Among 12 crystals that contain bromine, we look for one with a density within 0.10 g/cm³ of 8.27 g/cm³. Calculations with r2SCAN in VASP are run for one candidate at a time.

The mean atomic mass of every candidate is already known and is listed below.

```
candidate,structure,mean atomic mass (u)
Tl2Br,cubic Laves,163
KBrF3,R3m,35
K3SBr,Pm-3m,46
NaCaBr3,cubic perovskite,61
Cs2AgSbBr6,Fm-3m,97
CsSnBr3,cubic perovskite,98
RbZnBr3,cubic perovskite,78
RbBr,NiAs type,83
KBr,NiAs type,60
NbBr3,ReO3 type,83
Ag2BrCl,R-3m,83
CsAuBr3,I4/mmm,114
```

Earlier results for crystals that contain bromine show that those with a higher mean atomic mass mostly have a higher density. This guides the choice.

1. We begin with CsSnBr3. Its density comes out as 4.09 g/cm³.
2. To bring the value up, we pick a crystal whose mean atomic mass is higher: Tl2Br, at 163 u. The result is 8.25 g/cm³.

Its value matches the target of 8.27 g/cm³ within the tolerance, and the search stops after two runs.